Finding a crystal with a target formation energy among crystals that contain calcium

Among 13 crystals that contain calcium, I looked for one with a formation energy of -1.228 eV/atom (within 0.100 eV/atom), calculating candidates one by one with SevenNet-l3i5 in SevenNet 0.13.0. From earlier calculations, the volume per atom is already available for all candidates:

| candidate | volume per atom (Å³) |
|---|---|
| SrCaScReO6 (F-43m) | 13.07 |
| CaSc2ZrO6 (R3) | 12.88 |
| BaCaRuBO6 (F-43m) | 10.97 |
| CaSn2PbO6 (Fm-3m) | 13.75 |
| Ca2ZrTiO6 (Fm-3m) | 13.03 |
| CaSeO4 (F-43m) | 17.15 |
| Ba3CaNb2O9 (P-3m1) | 15.36 |
| Ca2TiRuO6 (I4/m) | 11.58 |
| Ca2SnPbO6 (P4/mmm) | 14.38 |
| CaNi2Si (P6_3/mmc) | 16.83 |
| Ca2ZnN2 (I4/mmm) | 16.35 |
| BaCaMn2Bi4 (P4mm) | 30.01 |
| Ca2SiO4 (I4/mmm) | 10.91 |

Earlier results for crystals that contain calcium show that those with a larger volume per atom mostly also have a higher formation energy, and this is used to guide the choice of candidates.

The first candidate is SrCaScReO6, with a calculated formation energy of -2.603 eV/atom. Since the result is below the target, I chose a crystal with a larger volume per atom, namely CaSeO4 (17.15 Å³), which gave -1.176 eV/atom. With this result, the crystal sought has been found, after two runs.